**Finding a crystal with a given surface energy among films that contain indium**

Here we search 8 films that contain indium for one whose surface energy comes to 0.64 J/m² within 0.04 J/m². Calculations with PBEsol in VASP are run for one candidate at a time. Before starting, it helps to look at the mean nearest-neighbour distance of the candidates, which earlier calculations have already provided.

| candidate | crystal structure | film | mean nearest-neighbour distance (Å) |
|---|---|---|---|
| Ga2InSb2As(100) | I-4m2 | 8.3 Å | 2.774 |
| AlGa2In2P5(11-20) | R3m | 7.9 Å | 2.372 |
| NbInNi2(110) | P4/mmm | 4.4 Å | 2.465 |
| AlInO3(11-20) | R3c | 7.7 Å | 1.906 |
| Al3In2P5(100) | Imm2 | 8.0 Å | 2.379 |
| Ga2InAu2(0001) | P6_3/mmc | 12.8 Å | 2.618 |
| InBi(100) | P4/nmm | 12.2 Å | 3.127 |
| Ga2In3AsP4(010) | Imm2 | 6.1 Å | 2.454 |

A useful guide here comes from earlier results for films that contain indium. In these, a larger mean nearest-neighbour distance is mostly found together with a lower surface energy, and we chose candidates accordingly.

Our first choice is Al3In2P5(100), with a calculated surface energy of 0.84 J/m². We need to bring the value down, so the next crystal should have a larger mean nearest-neighbour distance. We pick Ga2InAu2(0001) (2.618 Å) and get 0.81 J/m². The result is above the target. Following the rule of thumb, we turn to a larger mean nearest-neighbour distance and try Ga2InSb2As(100) (2.774 Å), which gives 0.42 J/m². In all, three runs were made. Read together with the rule behind the search, their results put the mean nearest-neighbour distance of the wanted crystal between 2.618 Å and 2.774 Å. No remaining candidate has a mean nearest-neighbour distance in that range, so the search ends without a result. The closest was Ga2InAu2(0001), at 0.81 J/m².